# Tuning the volume per atom of Mo2TeSe2S (Cm) by strain along [001] under uniaxial stress

The target is a volume per atom of 21.23 Å³ for Mo2TeSe2S (Cm), with a tolerance of 0.02 Å³. We vary the strain along [001] under uniaxial stress and compute each setting with r2SCAN+D3(BJ) in VASP. We restrict the calculations to the settings -1.2, 0, +1.2 and +2.4 %, since the setup admits no others.

We begin with a run at -1.2 %. It gives 20.79 Å³. The current value is too low. Since stretching a crystal usually gives it more volume, the search moves to +1.2 %, which gives 21.09 Å³. A straight line through the two latest runs points to about +2.3 %. The closest available setting, +2.4 %, returns 21.24 Å³. This lies within the tolerance, and the search ends after three runs.